Which biaxial strain in the (0001) plane brings the minimum direct gap of ScGa2InO6 (R3) to 4.153 eV, give or take 0.020 eV? The calculations below, done with HSE06 in VASP 6.6.1, settle it. The crystal structures had been relaxed with PBE before these calculations. The available runs are at 0, +0.8, +1.6 and +2.4 %, and computing at any other setting was not possible.

The first run, at +2.4 %, gives 3.891 eV.

With the first run at the end of the range already too low, the search could only move one way. Running +0.8 % gave 4.150 eV.

That is within tolerance of the target, so the search stops here.